The question is at which pressure the mean nearest-neighbour distance of Pd2PbO3 (Cmmm) reaches 2.125 Å, within 0.001 Å. Calculations with PBEsol in SIESTA 5.4.2 answer it. The available settings are limited to 0, 4, 8 and 12 GPa.

A first calculation at 12 GPa yields 2.104 Å. At this point the value is too low. The relevant fact is that pressure usually brings the atoms closer together. This points to 4 GPa as the next setting. The run gives 2.121 Å.

The change was in the right direction. It was too small. A run further on, at 0 GPa, gives 2.125 Å. This value is close enough to 2.125 Å. The search ends after three runs.